Among 10 crystals of three elements, which one has a volume per atom of 10.60 Å³ to within 0.70 Å³? We calculate the volume per atom with r2SCAN+D4 in VASP, taking one candidate at a time. The table below gives the mean atomic mass of each candidate, which is known beforehand.

| candidate | structure | mean atomic mass (u) |
|---|---|---|
| Sb2TeSe2 | R-3m | 106 |
| In2AsP | P3m1 | 84 |
| AgInTe2 | R-3m | 119 |
| AlGa2N3 | P3m1 | 35 |
| CdSCl | P2_1/m | 60 |
| NaMgAs | P4/nmm | 41 |
| Ga4Sb3P | P-43m | 84 |
| AlBiO3 | R3c | 57 |
| GaIn3S4 | P3m1 | 68 |
| CsKS | half-Heusler | 68 |

Earlier results for crystals of three elements show that those with a higher mean atomic mass mostly have a larger volume per atom. We use this to guide the choice among the candidates.

1. The first candidate is Sb2TeSe2. Its volume per atom is 29.01 Å³.
2. This is too high, so the next candidate should have a lower mean atomic mass. We take NaMgAs, with a mean atomic mass of 41 u, and obtain 22.64 Å³.
3. Since the value is too high, we choose AlGa2N3, which has a lower mean atomic mass of 35 u. The calculation yields 10.99 Å³.

With this value inside the tolerance, the search is complete after three runs, and this crystal is the one sought.